Among 12 crystals that contain oxygen, we look for one with a band gap of 3.01 eV, within 0.20 eV. The band gap is calculated with r2SCAN in VASP 6.6.1 for one candidate after another.

Earlier calculations give the following values of formation energy for the candidates.

```
candidate  structure  formation energy (eV/atom)
HfSnPb2O6       P4mm                      -2.235
AgSiBO4          I-4                      -2.250
ZrHfO4         I-4m2                      -3.827
ReMo2O9        P-3m1                      -1.921
Sc2MnFeO6        R-3                      -2.748
KYHf2O6         Amm2                      -3.568
CdPdO2        P4/mmm                      -0.695
ZrHfSi2O8       Immm                      -3.172
HfPbO3          P4mm                      -2.877
HfSiO4        I4_1md                      -3.231
GeO2        P4_12_12                      -1.770
SrAl2PbO6      I-42m                      -2.572
```

To choose the next candidate, we use a trend seen in earlier results for crystals that contain oxygen: where the formation energy is higher, the band gap is mostly smaller.

The search opens with CdPdO2. Its band gap is 0.00 eV.

The value lies below the target. Moving to a lower formation energy, we calculate HfSnPb2O6, whose formation energy is -2.235 eV/atom, and get 2.92 eV.

This is our crystal: HfSnPb2O6 gives 2.92 eV, which meets the target of 3.01 eV. The search took two runs.